This section concerns the strain along [100] under uniaxial stress needed for the Fermi velocity of ZrHfN2 (P4/mmm) to reach 10.189 ×10⁵ m/s, within a tolerance of 0.004 ×10⁵ m/s. I ran PBEsol calculations in GPAW at successive settings. Calculations can be carried out only at the following settings: -2, -1, 0, +1 and +2 %.

I began at -1 % and obtained 10.202 ×10⁵ m/s. The result is too high, but one point cannot show the direction of change, so I added a run at -2 %. This gave 10.267 ×10⁵ m/s. The change was in the wrong direction. Switching to 0 %, on the other side, gave 10.180 ×10⁵ m/s. Neither -1 % nor 0 % brought the result within the tolerance, although these adjacent settings bracket the target of 10.189 ×10⁵ m/s. The best of the two is 0 %, at 10.180 ×10⁵ m/s. By linear interpolation, the target would be met at approximately -0.4 %.